The question is which of 12 crystals with the Heusler structure has a density of 15.13 g/cm³, within 0.40 g/cm³. I calculate the density for one candidate at a time with PET-MAD-S 1.6 in UPET 0.3.1. For every candidate I already have the mean atomic mass:

```
candidate  mean atomic mass (u)
LiGa2Ge                      55
LiIr2Sn                     128
Ca2AuP                       77
Ta2HgMo                     165
TlAuPd2                     154
CuPt2Pb                     165
LiAlAg2                      62
MgInAg2                      89
LiGaAg2                      73
Al2CoRu                      53
LiInAg2                      84
Zn2AuPd                     109
```

Among crystals with the Heusler structure, a higher mean atomic mass has mostly gone with a higher density in earlier results. I let this guide my choice.

For the first candidate, Ca2AuP, the result is 5.68 g/cm³.

The value is below the target. I move to Ta2HgMo, whose mean atomic mass is higher (165 u), and obtain 15.39 g/cm³.

With this crystal the target is met, and I end the search after two runs.